Which of 12 crystals that contain tantalum has a c-axis Drude plasma energy of 4.299 eV, within 0.100 eV? We calculate the c-axis Drude plasma energy one candidate at a time with PBEsol in the unnamed plane-wave code. For each candidate, the table gives the Fermi velocity known from earlier calculations.

| candidate | mean Fermi velocity (×10⁵ m/s) |
|---|---|
| Ta2PtRu (I4/mmm) | 5.721 |
| HfTaC (R3m) | 4.166 |
| Ta2CuRh (I4/mmm) | 4.555 |
| Ta2AgRu (I4/mmm) | 4.971 |
| TaNbAg2 (P4/mmm) | 4.947 |
| TaWSiC (P3m1) | 3.312 |
| TaRhW2 (P4/mmm) | 4.107 |
| TaAu2 (I4/mmm) | 3.858 |
| TaMoCO (P3m1) | 3.824 |
| TiTaC2 (P4/mmm) | 6.894 |
| TaNbC2 (P4/mmm) | 8.669 |
| TaRhRu2 (P4/mmm) | 4.716 |

Earlier results on crystals that contain tantalum guide the search. In that group, crystals whose Fermi velocity is higher mostly have a higher c-axis Drude plasma energy.

The search begins with Ta2AgRu and obtains 5.580 eV.

That is too high, so we take a crystal with a lower Fermi velocity: TaMoCO, with 3.824 ×10⁵ m/s. It gives 2.563 eV.

A linear estimate from the last two results suggests a Fermi velocity of roughly 4.484 ×10⁵ m/s. The closest remaining candidate is Ta2CuRh (4.555 ×10⁵ m/s), which yields 6.075 eV.

A straight line through the last two results places the target at a Fermi velocity of about 4.185 ×10⁵ m/s. Among the remaining candidates, HfTaC comes nearest, with 4.166 ×10⁵ m/s, and gives 5.437 eV.

Since the value is too high, we choose TaAu2, with a lower Fermi velocity of 3.858 ×10⁵ m/s, and obtain 4.252 eV.

That matches the target 4.299 eV within the tolerance, and the search stops at this crystal after five runs.